Task: among 10 crystals that contain calcium, locate one whose minimum direct gap lies within 0.10 eV of 7.42 eV. Each candidate gets its own PBE calculation in VASP 6.6.1.

For each candidate, the formation energy is already known from earlier calculations. The table collects these values.

| candidate | formation energy (eV/atom) |
|---|---|
| BaCaZr2O6 (I-42m) | −3.2640 |
| Ca2NbAlO6 (P4/mmm) | −2.9439 |
| Ca2Cd2SbAsI2 (Fmm2) | −0.7272 |
| CaF2 (fluorite) | −3.9312 |
| Ba3CaH8 (Pm-3m) | −0.4643 |
| CaMg2As2 (P-3m1) | −0.9462 |
| CaSc2Si2 (P4mm) | −0.2693 |
| CaMgZnN2 (P2/c) | −0.6028 |
| BaCa7Zn4S12 (Pm) | −1.5966 |
| CaLu2S4 (spinel) | −2.0633 |

Earlier results for crystals that contain calcium show that those with a higher formation energy mostly have a smaller minimum direct gap. This guides the choice of candidates.

1. We begin the search at Ca2Cd2SbAsI2, which yields 1.43 eV.
2. That is too low, so we move to a crystal with a lower formation energy: CaF2, at −3.9312 eV/atom. It gives 7.36 eV.

This crystal fits 7.42 eV, so the search closes after two runs.